For Hf3W3Sb2 (R32), the share of Sb replaced by Bi that brings the lattice parameter c to 9.1862 Å within 0.0070 Å was sought through calculations with PET-OMAD-S in UPET. Only the values 0, 25, 50, 75 and 100 % can be sampled in the calculations.

Initially, a value of 9.2811 Å was obtained at 100 %.

Since the first run, at the outermost setting, gave too high a value, only one direction was left open. Accordingly, 75 % was examined next, and 9.2450 Å was obtained.

A linear estimate from the last two runs places the target near 34 %. The run was made at 25 %, the closest setting available, and gave 9.1729 Å.

The results at 25 % and 75 % bracket the target. At 50 %, between them, 9.2093 Å was obtained.

The search was concluded without success. Neighbouring settings 25 % and 50 % give results on either side of 9.1862 Å, but outside the tolerance. A linear estimate puts the target at roughly 34 %, while the best available result is 9.1729 Å, for 25 %.